The maximum zone-centre phonon frequency without LO shift of crystals that contain germanium and a search for a set value

Among 12 crystals that contain germanium, we look for one with a maximum zone-centre phonon frequency without LO shift of 180 cm⁻¹, to within 20 cm⁻¹. Candidates are calculated one after another with SevenNet-l3i5 in SevenNet.

Earlier calculations give the volume per atom of each candidate:

```
candidate,volume per atom (Å³)
SiGe3Pb2 (P3m1),28.578
PtIrSiGe (Pm),15.759
Ge5Pb3 (C222),24.818
Sr6SiGeO2 (P4/mmm),26.237
SiGeO4 (F-43m),19.145
GeSb2Te2Se2 (Imm2),29.975
W2Si3Ge (Pm),14.136
GeSb2Se4 (I-4m2),26.726
Ge4Sn (I-4m2),25.824
Ni3PtGe4 (Pm),14.457
Ge4Sn5Pb (R3m),31.488
Zn2Ge2C3 (R3m),12.505
```

For crystals that contain germanium, earlier results link volume per atom and maximum zone-centre phonon frequency without LO shift: where the volume per atom is larger, the maximum zone-centre phonon frequency without LO shift is mostly lower. This trend guides the choice.

First comes Zn2Ge2C3, whose maximum zone-centre phonon frequency without LO shift is 615 cm⁻¹. The value exceeds the target. A crystal with a larger volume per atom is next, Ge5Pb3 with 24.818 Å³, and it gives 160 cm⁻¹. Its value matches the target of 180 cm⁻¹ within the tolerance, so this is the crystal we were looking for.